### Adjusting biaxial strain in the (001) plane to reach a target mean nearest-neighbour distance in Si2SnO6 (C222)

The task is to find the biaxial strain in the (001) plane that brings the mean nearest-neighbour distance of Si2SnO6 (C222) to 1.664 Å within 0.001 Å. To this end, calculations were performed with PBEsol in GPAW. The runs are restricted to 0, +1.5, +3 and +4.5 %, and no other settings are available.

The initial run was made at +4.5 % and produced 1.670 Å. It is established that stretching a crystal usually moves its atoms apart. Given that the value so far is too high, the next setting to examine is +3 %, and its result is 1.667 Å.

A linear estimate from the last two results places the target at about +1.5 %. The run was made at +1.5 %, the closest setting available, and yielded 1.664 Å. This lies within the tolerance of the target, and the search is concluded after three runs.